**Finding the pressure that gives Ni6Cu2PdSn3 (P-3m1) a chosen density**

The task: find the pressure at which Ni6Cu2PdSn3 (P-3m1) has a density of 9.78 g/cm³, within 0.02 g/cm³. We calculate with PBE in the unnamed code. We restrict the search to 0, 1.5, 3, 4.5 and 6 GPa, since these are the only settings at which a run is possible.

We begin at 0 GPa, which gives 9.50 g/cm³.

The value so far is too low. Since pressure raises the density, we move to 3 GPa, which gives 9.68 g/cm³.

A straight line through the last two runs reaches the target at about 4.7 GPa. The nearest available setting is 4.5 GPa, which gives 9.77 g/cm³.

With this value inside the tolerance, the search is complete after three runs.